### Finding the share of Ga replaced by Al that gives Ga2TeS2 (I4_1md) the Debye temperature we want

At which share of Ga replaced by Al does Ga2TeS2 (I4_1md) reach a Debye temperature of 278.07 K, within 2.00 K? I worked this out with PBEsol calculations in the unnamed code. Only 25, 50, 75 and 100 % are available as settings for these runs.

The run at 25 % came first, with 247.07 K. After the first result came back too low at an end of the range, the search could only go one way. 75 % was next in line and returned 266.69 K. Right direction, not far enough. Going on to 100 % gave 278.63 K. Since that falls inside the tolerance, no further runs were needed. In total it took three runs.